Problem: find a crystal among 12 crystals that contain boron with a band gap of 1.4 eV, within 0.2 eV. Method: calculate the band gap with HSE06 in Quantum ESPRESSO, candidate by candidate. All crystal structures had first been relaxed with r2SCAN+rVV10, and the calculations start from these. The mean atomic mass of every candidate is already known and is listed below.

| candidate | mean atomic mass (u) |
|---|---|
| B6P5N (P-62m) | 19.48 |
| B3PN2 (Cmcm) | 15.24 |
| B2PN (Amm2) | 16.65 |
| B2PN (P-6m2) | 16.65 |
| B2PN (Cmm2) | 16.65 |
| BN (R3m) | 12.41 |
| BN (NiAs type) | 12.41 |
| BN (P-6m2) | 12.41 |
| AlB2N3 (Cm) | 15.10 |
| B2PN (Pm) | 16.65 |
| BN (zinc blende) | 12.41 |
| B3P2N (Cmcm) | 18.06 |

In crystals that contain boron, as earlier results show, the band gap is mostly smaller where the mean atomic mass is higher. This points to which candidate to take.

We begin with BN (R3m). Its band gap comes out as 5.4 eV. This is too high, so the next candidate should have a higher mean atomic mass: B2PN (Amm2), with 16.65 u. It gives 1.0 eV. To bring the value up, we pick a crystal whose mean atomic mass is lower: B3PN2, at 15.24 u. The result is 1.5 eV. The result for B3PN2, 1.5 eV, lies within the allowed range around 1.4 eV. The search took three runs.